This entry records the search for the strain along [001] under uniaxial stress at which the density of TaNb4Ru5 (P2/m) reaches 11.043 g/cm³, within 0.006 g/cm³. Each run is an r2SCAN calculation performed in VASP. Calculations are available only at the following settings: 0, +0.8, +1.6 and +2.4 %.

Starting at 0 %, the value obtained is 11.116 g/cm³.

So far the result is too high. It is known that stretching a crystal usually lowers its density. The search therefore moves to +1.6 %, which yields 11.062 g/cm³.

From the last two runs, a linear estimate puts the target at about +2.16 %. Of the settings available, +2.4 % lies closest, and there the result is 11.031 g/cm³.

Between the neighbouring settings +1.6 % and +2.4 % the result passes the target of 11.043 g/cm³, but neither setting comes within the tolerance. The setting +2.4 % gives the closest value, 11.031 g/cm³. Interpolating linearly, the target would be reached at roughly +2.09 %.

The runs described above are listed below in the order in which they were carried out.

<table>
<tr><th>strain (%)</th><th>density (g/cm³)</th></tr>
<tr><td>0</td><td>11.116</td></tr>
<tr><td>1.6</td><td>11.062</td></tr>
<tr><td>2.4</td><td>11.031</td></tr>
</table>